The share of Si replaced by Ge required for a chosen mean nearest-neighbour distance in SiC (wurtzite)

In this exercise, the share of Si replaced by Ge is varied until the mean nearest-neighbour distance of SiC (wurtzite) equals 1.8926 Å within 0.0030 Å. The values are calculated with PET-OMat-S using UPET. The search is restricted to the settings at which runs can be performed, namely 0, 16.7, 50, 83.3 and 100 %.

A first calculation at 100 % gives a value of 1.9910 Å. The first run was made at the extreme setting, and the value obtained is too high. Only settings on one side remain, so 50 % is taken next. It gives 1.9151 Å. Since the last step moved toward the target without reaching it, we continue to 0 %, where the result is 1.8929 Å. The target of 1.8926 Å is reached at 0 %, where the value is 1.8929 Å. The search took three runs in total.